# Finding the thickness of a hydrogen-capped film with (110) faces that gives SiC (zinc blende) a target band gap

At which thickness of a hydrogen-capped film with (110) faces does the band gap of SiC (zinc blende) reach 2.066 eV, within 0.020 eV? Calculations with PBE in VASP 6.6.1 answer this. Structure relaxation was done separately, with PBEsol. Only the settings 6.2, 7.7, 9.2 and 10.8 Å are available for runs.

The first run, at 10.8 Å, gives 1.806 eV.

The value from the first run, made at an end of the range, is too low. The settings left all lie on one side. The next run uses 9.2 Å and yields 2.017 eV.

Continuing in the same direction to 7.7 Å gives 2.062 eV.

With this result inside the tolerance, the search for 2.066 eV is complete.